We vary the biaxial strain in the (0001) plane for InN (wurtzite). The goal is an elastic constant C12 of 112.8 GPa, within 1.0 GPa. The calculations use PBEsol in Quantum ESPRESSO 7.5. Only a fixed set of settings is available. These are -2.4, -1.6, -0.8 and 0 %.

A first run at 0 % gives 105.7 GPa. The first run sits at one end of the available settings. Its value is too low. Settings on one side remain to be tried. Next comes -0.8 %, with a result of 112.5 GPa. The tolerance is met. The search took two runs in total.